## The density of crystals of space group Cmmm that contain oxygen: a targeted search

We look for a crystal among 12 crystals of space group Cmmm that contain oxygen whose density is 4.84 g/cm³, to within 0.20 g/cm³. Each candidate is calculated separately with PBE, using the unnamed code. Before the search, the mean atomic mass of each candidate is available. The values are these:

```
candidate  mean atomic mass (u)
GeSn3O8                    46.4
SrTa2O5                    66.2
Na2Al2O                    23.2
Sr2SnO3                    57.0
Hf5PbO2                   141.5
Rb3NaO2                    51.9
Sn2TeO2                    79.4
ZnTe3O                     92.8
FeBiO4                     54.8
LiTaO2                     55.0
Ti3SnO8                    32.5
Si3GeO8                    23.7
```

For crystals of space group Cmmm that contain oxygen, earlier results indicate that the density is mostly higher when the mean atomic mass is higher. The next candidate is chosen with this in mind.

For FeBiO4, the first candidate, the density is 7.37 g/cm³. The value exceeds the target. A candidate with a lower mean atomic mass is Na2Al2O (23.2 u), and its result is 1.31 g/cm³. A straight line through the two latest points gives a mean atomic mass of about 41.6 u. The nearest candidate left is GeSn3O8 (46.4 u), which gives 6.51 g/cm³. From a linear estimate through the two most recent results, the target should lie at a mean atomic mass of about 38.9 u. The next candidate is Ti3SnO8, with 32.5 u, and it gives 4.85 g/cm³. This value matches the target of 4.84 g/cm³, so the crystal is the one sought, and we stop here.